# Crystals that contain calcium: search by longitudinal speed of sound

The task is to find, among 12 crystals that contain calcium, one with a longitudinal speed of sound within 0.20 km/s of 7.88 km/s. Each candidate requires a separate MACE-MPA-0 calculation in MACE 0.3.16.

Known mean atomic mass of the candidates:

| candidate | structure | mean atomic mass (u) |
|---|---|---|
| Ca3GeSe4 | Pmmm | 63.6 |
| CaHfPd4P4 | C2/m | 76.8 |
| Ca3Ru2O7 | I4/mmm | 36.2 |
| BaCaLi2H6 | Fm-3m | 19.7 |
| SrCaRu2O6 | P4/mmm | 42.6 |
| Ca3MnO4 | Pm-3m | 29.9 |
| CaZrP2 | R-3m | 48.3 |
| CaMgTi4O8 | Amm2 | 27.4 |
| Ba2CaAs2 | Cmc2_1 | 92.9 |
| CaLaTi2O6 | Fm-3m | 37.1 |
| Ca4AlGa3Si4H4 | P3m1 | 32.1 |
| Ca2ZnCdO4 | Cm | 40.2 |

The choice is guided by earlier results for crystals that contain calcium, in which a higher mean atomic mass was mostly accompanied by a lower longitudinal speed of sound. Calculation begins with CaZrP2, which gives 6.33 km/s. The result falls short of the target. The next candidate has a lower mean atomic mass: CaMgTi4O8 (27.4 u), giving 8.08 km/s. With this result the crystal matches the target of 7.88 km/s within the tolerance, and the search stops.